Candidates come from a set of 12 crystals of three elements, and GLLB-SC calculations in GPAW 26.7.0 give the minimum direct gap of each in turn until one reaches 4.12 eV, within 0.20 eV. All calculations use structures relaxed beforehand with PBEsol.

We already know the mean atomic mass of each candidate. The values follow.

<table>
<tr><th>candidate</th><th>structure</th><th>mean atomic mass (u)</th></tr>
<tr><td>GaHO2</td><td>Pmn2_1</td><td>25.68</td></tr>
<tr><td>Al2GaP3</td><td>P3m1</td><td>36.10</td></tr>
<tr><td>ZnGa2Te4</td><td>I-4</td><td>102.18</td></tr>
<tr><td>MgHgS2</td><td>P3m1</td><td>72.25</td></tr>
<tr><td>Al2GaAs3</td><td>Imm2</td><td>58.08</td></tr>
<tr><td>GeSn3O8</td><td>C2/m</td><td>46.40</td></tr>
<tr><td>GaIn2P3</td><td>P3m1</td><td>65.38</td></tr>
<tr><td>MgZn2O3</td><td>Immm</td><td>33.84</td></tr>
<tr><td>BiSbO4</td><td>C2/c</td><td>65.79</td></tr>
<tr><td>SiGeO4</td><td>P6_3mc</td><td>27.45</td></tr>
<tr><td>MgSnO3</td><td>R-3</td><td>38.20</td></tr>
<tr><td>Al3AsP2</td><td>Imm2</td><td>36.30</td></tr>
</table>

The choice follows a trend in earlier results for crystals of three elements: where the mean atomic mass is higher, the minimum direct gap is mostly smaller.

1. The first candidate is MgHgS2, with a minimum direct gap of 1.87 eV.
2. Since the value is too low, the next choice is GeSn3O8, with a lower mean atomic mass of 46.40 u. The calculation returns 2.91 eV.
3. To bring the result up toward the target, we choose a lower mean atomic mass: MgZn2O3 with 33.84 u, giving 4.11 eV.

The search therefore ends with this crystal as the one sought.